**Finding a target defect formation energy among point defects in crystals that contain indium**

Question: which of these 13 point defects in crystals that contain indium reaches a defect formation energy of 1.8 eV, within 0.3 eV? We answer it with PET-OMat-S in UPET 0.3.1, one candidate per run. Earlier calculations provide one more number per candidate, the outward shift of the neighbours. See the table.

```
candidate     crystal structure                                                      defect  mean outward shift of neighbours (Å)
AlIn3As3P                  P3m1                  In vacancy (site 1 of 3), cell of 31 atoms                                −0.225
In2O3                      Ia-3                  In vacancy (site 1 of 2), cell of 39 atoms                                 0.185
Al5InN6                    P3m1                                In vacancy, cell of 47 atoms                                 0.093
InPdSn                     P3m1                                Sn vacancy, cell of 26 atoms                                −0.325
Al2Ga3InP3N3               P31m                         Ga-on-Al antisite, cell of 36 atoms                                 0.067
InAgAu3                    P3m1  Au vacancy (next to 2 Ag, 6 Au and 3 In), cell of 29 atoms                                −0.159
ScAl2InO6                    R3                                In vacancy, cell of 39 atoms                                 0.136
In7Sb2As5                  Immm                  In vacancy (site 2 of 4), cell of 27 atoms                                 0.091
Al2InAs2P                  P3m1           P-on-As antisite (next to 4 Al), cell of 54 atoms                                −0.068
Ga3InO6                      R3                  Ga vacancy (site 2 of 3), cell of 39 atoms                                 0.196
In5AgSe4S4                P-42m                  In vacancy (next to 4 S), cell of 27 atoms                                 0.024
ScIn2Cu3O6                 C2/m                                In vacancy, cell of 35 atoms                                 0.248
AlGaIn2As4                  R3m                                Al vacancy, cell of 31 atoms                                −0.115
```

Among point defects in crystals that contain indium, the defect formation energy is mostly higher where the outward shift of the neighbours is larger. This is known from earlier results. We choose candidates with it in mind.

1. For the P-on-As antisite in Al2InAs2P, the first candidate, the defect formation energy is −0.2 eV.
2. This falls short. We try the Ga-on-Al antisite in Al2Ga3InP3N3, with a larger outward shift of the neighbours of 0.067 Å. It gives 1.3 eV.
3. We draw a straight line through the last two results. It points to an outward shift of the neighbours of about 0.112 Å. The closest remaining crystal is the In vacancy in Al5InN6 (0.093 Å). Its result is 4.4 eV.
4. This is too high. So we pick a crystal with a smaller outward shift of the neighbours: the In vacancy in In7Sb2As5, with 0.091 Å. It gives 1.4 eV.

Result of the search: none. The wanted crystal should have an outward shift of the neighbours above 0.091 Å and below 0.093 Å. This follows from the search rule and the results so far. But no candidate we have not yet tried is in that range. The closest we got was 1.4 eV, for the In vacancy in In7Sb2As5.